Calculations with PBEsol in GPAW are used to find the share of Se replaced by S at which CdSe (zinc blende) has a transverse speed of sound of 1.94 km/s, within 0.01 km/s. The set of permitted settings is limited to 0, 25, 50, 75 and 100 %.

Starting at 25 %, the run returns 1.73 km/s.

This is too low, and one run does not show which way to go. A second run at 0 % gives 1.68 km/s.

The last step went the wrong way. The next run is at 50 %, on the other side, and gives 1.79 km/s.

The result moved toward the target but fell short, so the next run is at 75 %, further on. It gives 1.86 km/s.

The last step was in the right direction but short of the target. The run at 100 % yields 1.94 km/s.

With this result inside the tolerance, the workflow finishes after five runs.